# CeZr (R-3m): matching a target volume per atom by varying the biaxial strain in the (0001) plane

The question was at which biaxial strain in the (0001) plane the volume per atom of CeZr (R-3m) reached 25.128 Å³, within 0.007 Å³. We answered it with SevenNet-0 calculations in SevenNet 0.13.0. The answer had to come from runs at 0, +0.5, +1 and +1.5 %. Those were the only settings allowed.

A first run at +1 % came out at 25.223 Å³. The current value was too high. The next step followed from the fact that stretching a crystal usually gives it more volume. We chose +0.5 %. It gave 25.180 Å³. We drew a straight line through the last two results. It hit the target near −0.10 %. We ran the closest setting, 0 %, and got 25.126 Å³. This lay within the tolerance of the target, so we stopped.